Among 10 crystals of four elements, the aim is to find one with a band gap of 5.993 eV, within 0.200 eV. The band gap is calculated with HSE06 in VASP, one candidate at a time. The atomic positions and cell shapes had been optimised with r2SCAN in advance. The table below lists the candidates together with their mean atomic mass, which is already known.

| candidate | structure | mean atomic mass (u) |
|---|---|---|
| In2GeTe2S2 | Imm2 | 89 |
| PdPt3Te3Se5 | R3 | 122 |
| Zr2SiGeO8 | I-4 | 34 |
| CaFeBrO2 | C2/m | 42 |
| InGaZnO4 | R3m | 45 |
| Bi4Se4IBr3 | Pm | 127 |
| La2TaNbO8 | P2 | 57 |
| LaYMgO4 | Aem2 | 45 |
| YSc2In2N5 | Cmcm | 48 |
| BaTiSO2 | P4/mmm | 50 |

In crystals of four elements, the band gap and the mean atomic mass have mostly varied in opposite directions in earlier results. The search relies on this tendency when choosing candidates.

The calculation begins with LaYMgO4 and yields 5.378 eV. The result is below the target. Moving to a lower mean atomic mass leads to Zr2SiGeO8, whose mean atomic mass is 34 u. The calculation gives 5.923 eV. This crystal meets the target of 5.993 eV within the tolerance. Two runs were needed in total.